One candidate at a time, WC calculations in GPAW 26.7.0 give the band gap of 8 crystals of two elements, until one reaches 1.1 eV within 0.1 eV.

The table below collects the mean nearest-neighbour distance of all candidates, as obtained in earlier calculations.

<table>
<tr><th>candidate</th><th>mean nearest-neighbour distance (Å)</th></tr>
<tr><td>PdTe2 (CdI2 type)</td><td>2.6981</td></tr>
<tr><td>MgH2 (rutile)</td><td>1.9244</td></tr>
<tr><td>HfAu2 (I4/mmm)</td><td>2.8910</td></tr>
<tr><td>Na3Hg (Fm-3m)</td><td>3.3025</td></tr>
<tr><td>CoCu2 (CdI2 type)</td><td>2.4848</td></tr>
<tr><td>GaN (rock salt)</td><td>2.1235</td></tr>
<tr><td>ZnO (zinc blende)</td><td>1.9692</td></tr>
<tr><td>BAs (zinc blende)</td><td>2.0687</td></tr>
</table>

In crystals of two elements, the band gap is mostly smaller when the mean nearest-neighbour distance is larger, as earlier results show. The search uses this trend to pick candidates.

The first candidate is PdTe2, with a band gap of 0.0 eV. The result is too low, so the next candidate has a smaller mean nearest-neighbour distance: GaN, with 2.1235 Å. It gives 0.4 eV. The result lies below the target. Next is MgH2, whose mean nearest-neighbour distance of 1.9244 Å is smaller, and the calculation gives 3.5 eV. Linear estimate from the last two results: a mean nearest-neighbour distance of about 2.0785 Å. Nearest candidate left: BAs, with 2.0687 Å, giving 1.1 eV. That is within the tolerance, which ends the search with this crystal.